Goal: a volume per atom of 15.681 Å³ (within 0.080 Å³) for AlGa (P4/mmm), reached by changing the pressure. Calculations were done with PBE in VASP 6.6.1. Calculations could be set up at 0, 2, 4, 6 and 8 GPa and at no other settings.

Starting at 4 GPa, we obtained 16.439 Å³. Because pressure lowers the volume per atom and the last result was too high, the next setting followed directly: 6 GPa. Its run gave 16.054 Å³. A linear estimate from the last two runs gave about 7.9 GPa. At 8 GPa, the nearest available setting, the result was 15.714 Å³. The value was within the tolerance, so we stopped after three runs.